## Finding the biaxial strain in the (001) plane that gives SiO2 (rutile) a target effective hole mass

For SiO2 (rutile), the biaxial strain in the (001) plane is sought at which the effective hole mass comes to 1.16 mₑ (within 0.01 mₑ). Calculations with LDA (VWN) in FLEUR were used for this. Prior to these calculations, the geometries were relaxed using another method, PBE. Calculations can be carried out at -3, -1.5, 0, +1.5 and +3 % only.

The initial run was done at 0 % and yields 1.25 mₑ. The value is above the target. Since a single run does not show which way to go, a second one was made at +1.5 %, giving 1.32 mₑ. From a straight line through the two most recent results, the target should be met near -1.9 %. The run was made at -1.5 %, the nearest possible setting, giving 1.19 mₑ. The direction was correct but the step was too short. At -3 %, further along, 1.14 mₑ is obtained. The closest result is 1.14 mₑ, obtained with -3 %, and it is still outside the tolerance. The target of 1.16 mₑ lies between the results for -3 % and -1.5 %, which are neighbouring settings, so no further setting can be tried. Linear interpolation gives about -2.4 % as the point where the target would be reached.